Which of 14 films that contain indium has an ionisation energy of 5.24 eV, within 0.04 eV? The ionisation energy is calculated with PBE in CP2K 2026.2, one candidate at a time.

For each candidate, the band gap was obtained in earlier calculations. The values are collected here.

```json
[
  {"candidate": "In2CS(11-20)", "crystal structure": "R3m", "film": "5.8 Å", "band gap (eV)": 0.4},
  {"candidate": "In2B2SbP3(11-20)", "crystal structure": "–", "film": "7 Å, Sb at the surface", "band gap (eV)": 0.4},
  {"candidate": "Sc3AlIn2N6(100)", "crystal structure": "C2/m", "film": "6.8 Å", "band gap (eV)": 1.4},
  {"candidate": "Ga5InAs6(010)", "crystal structure": "Cm", "film": "18.6 Å", "band gap (eV)": 0.5},
  {"candidate": "GaIn2N3(100)", "crystal structure": "I-4m2", "film": "3.4 Å", "band gap (eV)": 0.9},
  {"candidate": "AlIn4As5(010)", "crystal structure": "Cm", "film": "8.6 Å", "band gap (eV)": 1.0},
  {"candidate": "ScAl2InO6(010)", "crystal structure": "P2_1/c", "film": "10.3 Å", "band gap (eV)": 1.7},
  {"candidate": "In3SbAs2(110)", "crystal structure": "–", "film": "13 Å, Sb at the surface", "band gap (eV)": 0.3},
  {"candidate": "GaInP2(11-20)", "crystal structure": "P3m1", "film": "8.1 Å", "band gap (eV)": 1.7},
  {"candidate": "AlInCu2O4(010)", "crystal structure": "C2/m", "film": "6.2 Å", "band gap (eV)": 0.3},
  {"candidate": "In2B2AsP3(11-20)", "crystal structure": "–", "film": "7 Å, As at the surface", "band gap (eV)": 0.5},
  {"candidate": "InN(110)", "crystal structure": "zinc blende", "film": "10.7 Å", "band gap (eV)": 0.4},
  {"candidate": "GaInAs2(11-20)", "crystal structure": "R3m", "film": "6.2 Å", "band gap (eV)": 0.5},
  {"candidate": "GaInAsP(11-20)", "crystal structure": "P3m1", "film": "4.1 Å", "band gap (eV)": 1.8}
]
```

To pick the next candidate, we use a trend seen in earlier results for films that contain indium: a larger band gap mostly comes with a higher ionisation energy. The search begins with AlInCu2O4(010), whose ionisation energy is 4.73 eV. Too low. A larger band gap is needed, so GaIn2N3(100) (0.9 eV) is next, giving 5.27 eV. Since the result lies within the tolerance, the search is over and this crystal is the one sought.